## Which biaxial strain in the (001) plane gives Hf2TiNbN4 (Pmn2_1) the volume per atom we want?

Using PBE in VASP, we search for the biaxial strain in the (001) plane at which the volume per atom of Hf2TiNbN4 (Pmn2_1) equals 10.818 Å³ within 0.030 Å³. In this exercise, calculations are limited to -2, -1, 0, +1 and +2 %.

Starting at +1 %, we obtain 11.123 Å³. So far the value is too high. Since stretching a crystal usually gives it more volume, the next run uses 0 %, which gives 10.963 Å³. The linear estimate from the last two runs is about -0.9 %. Of the available settings, -1 % is nearest. It gives 10.806 Å³. The result is within the tolerance, and the search is finished after three runs.

Here are all of these runs together, in the order we carried them out.

```
strain (%)  volume per atom (Å³)
1                         11.123
0                         10.963
-1                        10.806
```